Selecting among crystals that contain molybdenum by elastic constant C33

To find which of 17 crystals that contain molybdenum has an elastic constant C33 of 219.0 GPa within 20.0 GPa, candidates are calculated singly with PET-OMat-S in UPET.

For each candidate, the formation energy is known from earlier calculations:

| candidate | structure | formation energy (eV/atom) |
|---|---|---|
| MoB2 | P6/mmm | −0.30 |
| NbMoN | P4/nmm | −0.71 |
| VMoN2 | P312 | −0.80 |
| MoSi2 | P6_222 | −0.45 |
| Ta2Mo3CN4 | P3m1 | −0.64 |
| VMoB4 | P-6m2 | −0.52 |
| Nb2MoN3 | I4/mmm | −0.66 |
| VMoC | P3m1 | −0.35 |
| NbRu2Mo | P4mm | 0.05 |
| ZrMo5N6 | P-3m1 | −0.42 |
| Rh2WMo | P4/mmm | −0.17 |
| CrMoN2 | P-3m1 | −0.51 |
| Ta3WMo3 | R3m | −0.14 |
| Ti2CrAl12Mo | P4/mmm | −0.31 |
| CoNiMo | P3m1 | 0.20 |
| Ta2ReMoP4 | P3m1 | −0.66 |
| Cu3Mo2 | P4/nmm | 0.18 |

The choice among crystals that contain molybdenum is guided by earlier results. Within crystals that contain molybdenum, a higher formation energy mostly comes with a lower elastic constant C33.

For NbMoN, the first candidate, the elastic constant C33 comes out as 492.1 GPa. The result exceeds the target. Rh2WMo, whose formation energy is higher at −0.17 eV/atom, follows and gives 444.6 GPa. Too high, so the search moves to a higher formation energy. Cu3Mo2, with 0.18 eV/atom, gives 200.3 GPa. This is the crystal sought. The search took three runs.